# Minimum direct gap among crystals that contain lead

Which of 13 crystals that contain lead has a minimum direct gap of 2.4 eV, within 0.1 eV? The minimum direct gap is calculated with GLLB-SC in GPAW, one candidate at a time. All calculations start from structures relaxed with r2SCAN.

The mean atomic mass of each candidate is already known and is listed below.

| candidate | structure | mean atomic mass (u) |
|---|---|---|
| CdPbSeS | Pmm2 | 108 |
| Cs2CdPbBr6 | P4/mmm | 106 |
| Pb8Se5S3 | Pmm2 | 134 |
| SnPbO3 | cubic perovskite | 75 |
| Zn2Pb2SeS3 | P3m1 | 90 |
| PbS | rock salt | 120 |
| Pb3Te2Se | P-3m1 | 159 |
| SiSnPb2As4 | I-4 | 108 |
| ZrHfTiPb3O9 | P3m1 | 72 |
| Zn3PbTe2Se2 | Pm | 102 |
| Cd2PbTe2Se | Imm2 | 128 |
| CsPbHCO3 | P-6m2 | 57 |
| PbBrCl | P4/nmm | 108 |

The choice is guided by earlier results for crystals that contain lead, in which a higher mean atomic mass mostly coincides with a smaller minimum direct gap.

We start with ZrHfTiPb3O9, which gives 4.6 eV.

Being above the target, this calls for a higher mean atomic mass. PbS, at 120 u, gives 1.2 eV.

From a straight line through the two latest results, the target corresponds to a mean atomic mass of roughly 103 u. Among the remaining crystals, Zn3PbTe2Se2 (102 u) is closest. Its result is 1.6 eV.

The result falls short of the target. The next candidate therefore has a lower mean atomic mass: Zn2Pb2SeS3 (90 u), which gives 2.3 eV.

The crystal matches the target value 2.4 eV within the tolerance, which ends the search.